Calculations with PBE in VASP determine the share of P replaced by Si at which the lattice parameter a of Ga3InP4 (P-43m) comes to 5.6279 Å, within 0.0020 Å. The accessible settings are limited to 0, 6.25, 12.5 and 25 %.

The search begins at 0 %, giving 5.6189 Å.

Since the first run, at an extreme setting, came out too low, only the settings on one side remain. Setting 6.25 % follows and gives 5.6275 Å.

The target 5.6279 Å is met within the tolerance, which ends the search after two runs.